Tuning the density of RuAs2 (Pnnm) by biaxial strain in the (001) plane

To establish the biaxial strain in the (001) plane at which the density of RuAs2 (Pnnm) equaled 7.96 g/cm³ to within 0.02 g/cm³, a series of PET-MAD-S 1.6 calculations was run in UPET. Only the settings -1, 0, +1 and +2 % were available for the calculations.

The starting point was +1 %, with a result of 8.08 g/cm³.

The result was too high, so the next setting was taken on the side indicated by the relation that stretching a crystal usually lowers its density. +2 % was then calculated, giving 7.97 g/cm³. With this value within the tolerance, the search ended.